I searched 14 crystals that contain aluminium for a formation energy of -0.351 eV/atom, allowing 0.030 eV/atom either way, calculating one candidate at a time with r2SCAN in VASP 6.6.1.

From earlier calculations I already have the mean nearest-neighbour distance of every candidate. They are listed here:

| candidate | structure | mean nearest-neighbour distance (Å) |
|---|---|---|
| AlIn3Ag4Te8 | C2 | 2.75 |
| GaAlSb2 | P3m1 | 2.66 |
| Al3BSb4 | Pmm2 | 2.55 |
| Al3NiPtRu | C2/m | 2.55 |
| ScAlSb2 | P4/mmm | 2.89 |
| AlGa2As2P | P3m1 | 2.41 |
| AlGa2Cd3As3Se3 | Cm | 2.50 |
| AlGaSbP | Cm | 2.45 |
| Al2PtIr | Heusler | 2.63 |
| YSc2AlN4 | Pmm2 | 2.21 |
| Al2BiSe4 | P4/nnc | 2.48 |
| Al3BP2N2 | P-4m2 | 1.96 |
| Ti2AlCu | P3m1 | 2.67 |
| TiAl6W | C2/m | 2.68 |

Among crystals that contain aluminium, the earlier calculations mostly pair a larger mean nearest-neighbour distance with a higher formation energy. I applied this rule only to crystals that contain aluminium when choosing the next candidate. I started with Al2BiSe4, whose formation energy came out as -0.870 eV/atom. Since the result was too low, the next candidate needed a larger mean nearest-neighbour distance. I chose TiAl6W, with 2.68 Å, and got -0.334 eV/atom. This crystal is the one I was looking for, so the search ends here.